### Fermi velocity of MoP (WC type) as a function of pressure

We want the pressure at which MoP (WC type) has a Fermi velocity of 6.50 ×10⁵ m/s, give or take 0.02 ×10⁵ m/s. I used vdW-DF-C09 in SIESTA to find it. Any run would have to use one of 0, 2, 4 and 6 GPa.

At 0 GPa, the first result is 6.26 ×10⁵ m/s. My first run sat at the very end of the available settings. Its value came out too low. So the search can only move in one direction. I ran 2 GPa next. The result is 6.36 ×10⁵ m/s. From the last two runs, a linear estimate gives about 4.8 GPa. The closest available choice is 4 GPa. The result there is 6.44 ×10⁵ m/s. Drawing a straight line through the last two points puts the target near 5.5 GPa. The nearest setting I can use is 6 GPa. It gives 6.53 ×10⁵ m/s. So there is no setting that works. 6.50 ×10⁵ m/s lies between what 4 GPa and 6 GPa give, and they are adjacent. Both results are outside the tolerance. Of the two, 6 GPa is closer at 6.53 ×10⁵ m/s. A straight-line estimate gives about 5.3 GPa for the target.